Finding the thickness of a film with (110) faces that gives CaO (rock salt) a chosen mean nearest-neighbour distance

Which thickness of a film with (110) faces gives CaO (rock salt) a mean nearest-neighbour distance of 2.3048 Å, within 0.0080 Å? To find out, we calculate the mean nearest-neighbour distance with PBE in CP2K at several settings. Only the settings 3.4, 6.8, 10.2 and 13.7 Å are open to calculation, and no values in between can be tried.

At 13.7 Å, the starting point, the result is 2.3324 Å. Starting at an end of the range gave a value that was too high. That leaves a single direction to search in, and the next choice is 10.2 Å. It yields 2.3052 Å. That is close enough to the target of 2.3048 Å, so we stop.